**Pressure and the lattice parameter a of SrS (rock salt)**

The target was a lattice parameter a of 5.9574 Å, within 0.0100 Å, for SrS (rock salt), to be reached by choosing the pressure. The calculations were done with PET-OMat-S in UPET 0.3.1. Only 0, 1.5, 3 and 6 GPa were available as settings for the runs.

A first run was made at 0 GPa, giving 6.0625 Å. The value so far was too high. Since pressure usually shortens the lattice parameters, the next run used 1.5 GPa, which gave 6.0050 Å. The straight line through the two latest points met the target at about 2.7 GPa. At 3 GPa, the nearest available setting, the result was 5.9526 Å. That value was close enough to 5.9574 Å, and the search stopped there, having taken three runs.